**Selecting from crystals of space group Cm by their Young's moduli**

This section searches 10 crystals of space group Cm for a crystal with a Young's modulus of 160 GPa, to within 5 GPa. Each candidate in turn is calculated in UPET with PET-OMat-S. Each candidate has a volume per atom known from earlier calculations. These values appear in the following table.

| candidate | volume per atom (Å³) |
|---|---|
| SiGeSn2 | 28.866 |
| KYAl2Au2 | 22.970 |
| Ga2BSbAs2 | 21.852 |
| ZnCdCu2O4 | 13.074 |
| Al6SbN5 | 13.016 |
| In5BiSb4 | 37.258 |
| BeCdSeS | 21.317 |
| Co3RhRu | 11.967 |
| TaBiSe4 | 29.789 |
| GaAgHg2Se3S | 27.247 |

Among crystals of space group Cm, a larger volume per atom has mostly gone together with a lower Young's modulus in earlier results, and the search makes use of this.

1. We begin with Co3RhRu, which gives 247 GPa.
2. The result lies above the target. The next candidate therefore has a larger volume per atom, namely KYAl2Au2 at 22.970 Å³, and gives 60 GPa.
3. The result lies below the target. The next candidate therefore has a smaller volume per atom, namely Al6SbN5 at 13.016 Å³, and gives 160 GPa.

With 160 GPa, Al6SbN5 reaches the target of 160 GPa within the tolerance. The search took three runs.